**Finding the strain along [110] under uniaxial stress that gives SiO2 (rutile) a chosen maximum zone-centre phonon frequency without LO shift**

For SiO2 (rutile), the aim is a maximum zone-centre phonon frequency without LO shift of 939.1 cm⁻¹, within 2.0 cm⁻¹. The strain along [110] under uniaxial stress is varied, and each setting is calculated with PBEsol in the unnamed plane-wave code. Runs can be carried out at -1.2, 0, +1.2 and +2.4 %, and at no other setting.

At 0 %, the first calculation gives 924.8 cm⁻¹. The value so far falls short of the target. To find the direction, a second run is made at +2.4 %, which gives 904.5 cm⁻¹. A linear estimate based on the two most recent runs gives about -1.7 %. The nearest setting available is -1.2 %, and the result there is 939.8 cm⁻¹. This lies within the tolerance of the target, and the search ends.

The table below lists all runs described above. They appear in the order in which they were made.

```
strain (%),"max. phonon at Γ, no LO shift (cm⁻¹)"
0,924.8
2.4,904.5
-1.2,939.8
```